# Screening crystals with the wurtzite structure by band gap

The search covers 14 crystals with the wurtzite structure and seeks a band gap of 0.426 eV, within 0.100 eV, using WC in GPAW for one candidate after another. A separate method, r2SCAN, supplies the relaxed crystal structures used here. For every candidate, the mean atomic mass is already known and appears in the table.

| candidate | mean atomic mass (u) |
|---|---|
| InSb | 118 |
| HgTe | 164 |
| GaSb | 96 |
| BAs | 43 |
| CdO | 64 |
| BeO | 13 |
| ZnO | 41 |
| MgS | 28 |
| InAs | 95 |
| CdTe | 120 |
| CdSe | 96 |
| HgS | 116 |
| GaAs | 72 |
| SiC | 20 |

Earlier results for crystals with the wurtzite structure show that those with a higher mean atomic mass mostly have a smaller band gap. This guides the choice of candidates.

Starting with GaSb, the search obtains 0.000 eV. Too low. A candidate with a lower mean atomic mass follows, namely InAs at 95 u, and yields 0.000 eV. The value is too low, so GaAs, with a lower mean atomic mass of 72 u, comes next and gives 0.419 eV. This matches the target of 0.426 eV, and the search ends after three runs.